# Selecting from sheets that contain hafnium by ionisation energy

We search 14 sheets that contain hafnium for one with an ionisation energy of 6.15 eV to within 0.05 eV. Candidates are calculated one after another using PBE in GPAW. Earlier calculations provide the band gap for every candidate. These values are collected below.

```
candidate	band gap (eV)
HfPtS4	0.909
Zr2Hf2Te3Se3S2	0.186
ZrHf2S6	1.256
Hf3TeSe2S3	0.564
ZrHfSeS3	0.883
ZrHf2TeSe5	0.163
ZrHf2Se3S3	0.753
ZrHfPt2Se8	0.893
HfTiSi2Te8	0.605
ZrHf2TeSe3S2	0.202
Zr2Hf2Se5S3	0.668
ZrHf3S8	1.244
Hf4TeSe4S3	0.148
Hf2SnSeS5	0.794
```

Earlier results for sheets that contain hafnium show that those with a larger band gap mostly have a higher ionisation energy. This tendency guides the choice among the candidates. A first calculation for ZrHf2TeSe5 yields 5.12 eV. The result lies below the target. Moving to a larger band gap, we calculate ZrHf2Se3S3 (band gap 0.753 eV) and find 5.82 eV. The last two results define a straight line that reaches the target at a band gap of about 1.031 eV. The nearest candidate still available is HfPtS4, with 0.909 eV, and its result is 6.14 eV. This crystal matches the target of 6.15 eV within the tolerance and is the one that was looked for.